Which strain along [010] under uniaxial stress gives DyTaO4 (P2/c) a volume per atom of 12.38 Å³, within 0.01 Å³? To find out, we calculate the volume per atom with CHGNet 0.3.0 in the chgnet package at several settings. We can carry out runs at -3, -2, -1 and 0 % and at no other settings.

We begin at 0 % and obtain 12.60 Å³.

So far the value is too high. Physics gives a clear hint here: stretching a crystal usually gives it more volume. Following that hint, we move to -1 % and obtain 12.53 Å³.

A linear estimate from the last two runs puts the target near -3.1 %. The nearest setting we can use is -3 %, and it gives 12.38 Å³.

This result lies within the tolerance, which completes the search.